Which of the films with (001) faces has the wanted surface energy

The task is to find, among 10 films with (001) faces, a crystal with a surface energy of 2.18 J/m², give or take 0.08 J/m². We compute the candidates one by one with PW91 in SIESTA 5.4.2.

Earlier calculations give the mean nearest-neighbour distance of each candidate. They are listed below.

```
candidate     crystal structure    film  mean nearest-neighbour distance (Å)
NiSi(001)                 P2_13   8.9 Å                                2.339
BaO2(001)                I4/mmm   6.9 Å                                1.907
NiCu2(001)               I4/mmm  10.6 Å                                2.495
OsO2(001)                rutile   9.6 Å                                1.923
Mg2ZnO3(001)               Immm   9.1 Å                                2.060
TiW4(001)                  C2/m   8.2 Å                                2.615
WMo2(001)                  Fmmm  13.3 Å                                2.697
TiO2(001)              P4_2/mnm   5.9 Å                                1.802
Cr3S4(001)                 C2/m  16.2 Å                                2.330
MgO(001)              rock salt   8.4 Å                                2.127
```

We use a trend from earlier results for films with (001) faces: where the mean nearest-neighbour distance is larger, the surface energy is mostly higher.

For OsO2(001), the first candidate, the surface energy is 2.05 J/m².

This is too low, so we pick a crystal with a larger mean nearest-neighbour distance: Mg2ZnO3(001), at 2.060 Å. It gives 2.21 J/m².

This is the crystal we wanted. We stop here.